**Searching crystals of space group P6_3mc that contain carbon for a target mean nearest-neighbour distance**

The aim is to find, among 14 crystals of space group P6_3mc that contain carbon, a crystal whose mean nearest-neighbour distance is 1.962 Å within 0.006 Å. We use SevenNet-l3i5 in SevenNet 0.13.0 and calculate one candidate at a time.

For guidance, the table below gives the known mean atomic mass of each candidate.

```
candidate  mean atomic mass (u)
NbGaC2                    46.66
MoC                       53.98
VSiC2                     25.76
SiC                       20.05
HfNbAlC                   77.60
CrRuCN                    44.77
VGaC2                     36.17
WC                        97.93
NbSiC2                    36.25
SiPbC2                    64.83
TaGaC2                    68.67
VRuCN                     44.51
TaRuCN                    77.01
WSiC2                     58.99
```

Earlier work on crystals of space group P6_3mc that contain carbon shows that their mean nearest-neighbour distances mostly grow with their mean atomic masses, so the mean atomic mass of a candidate is a fair guide to its mean nearest-neighbour distance.

1. The first candidate is WSiC2, and its mean nearest-neighbour distance comes out as 1.915 Å.
2. We need a higher value, so we choose TaGaC2 with its higher mean atomic mass of 68.67 u. It gives 2.032 Å.
3. A straight line through the last two points reaches the target at a mean atomic mass near 62.88 u. The best match left is SiPbC2, with a mean atomic mass of 64.83 u, which gives 1.993 Å.

To sum up the search: to reach 1.962 Å, the wanted crystal would need a mean atomic mass somewhere between 58.99 u and 64.83 u. This follows from the rule we used and from the results we already have. Among the candidates not yet tried, none has a mean atomic mass in that range, so we end the search here. The best we reached was 1.993 Å, for SiPbC2.